We seek the strain along [1-100] under uniaxial stress at which NiO (R-3m) has a volume per atom of 9.02 Å³, to within 0.01 Å³, and we use mBEEF in VASP to find it. Our calculations admit no settings other than -3, -2, -1 and 0 %.

A first calculation at -3 % returns 8.99 Å³.
The value so far is too low. Since stretching a crystal usually gives it more volume, the next run moves to -1 %, which gives 9.06 Å³.
A straight line through the last two runs reaches the target at about -2.1 %. The nearest available setting is -2 %, and it gives 9.02 Å³.
The value falls within the tolerance, which concludes the search.